### Finding the biaxial strain in the (0001) plane that gives KBrO3 (R3m) a chosen mean nearest-neighbour distance

My aim was to find the biaxial strain in the (0001) plane for which the mean nearest-neighbour distance of KBrO3 (R3m) comes to 1.919 Å with an accuracy of 0.001 Å. I did this with PBEsol in VASP. I could only run the calculations at 0, +1.2, +2.4 and +3.6 %.

I started at 0 % and got 1.915 Å. Because stretching a crystal usually moves its atoms apart, and my value was too low, I tried +1.2 % next and obtained 1.919 Å. That is close enough to the target of 1.919 Å, and the search ended after two runs.